Screening crystals of space group Cmmm that contain oxygen for a chosen value of band gap

Which of the 10 crystals of space group Cmmm that contain oxygen has a band gap of 1.8 eV, within 0.1 eV? We calculate the band gap of one candidate after another with PW91 in VASP. From earlier calculations, the volume per atom of each candidate is already known, and the values are listed below.

| candidate | volume per atom (Å³) |
|---|---|
| Re2MoO9 | 15.1 |
| MoTe2O9 | 15.0 |
| W2MoO9 | 15.4 |
| TiSiO4 | 9.3 |
| SnSiO4 | 10.2 |
| MoS2O9 | 11.7 |
| ZrSiO4 | 10.5 |
| Cr2MoO9 | 13.7 |
| SiGeO4 | 8.9 |
| GeSnO4 | 11.2 |

Within crystals of space group Cmmm that contain oxygen, those with a larger volume per atom have in earlier results mostly shown a smaller band gap, so the volume per atom serves as a guide when choosing among the candidates.

The first candidate is Re2MoO9, whose band gap comes out at 0.0 eV. The value is too low. A smaller volume per atom should help, so we take SnSiO4, whose volume per atom is 10.2 Å³, and obtain 1.8 eV. This is the crystal we were looking for, so the search ends here after two runs.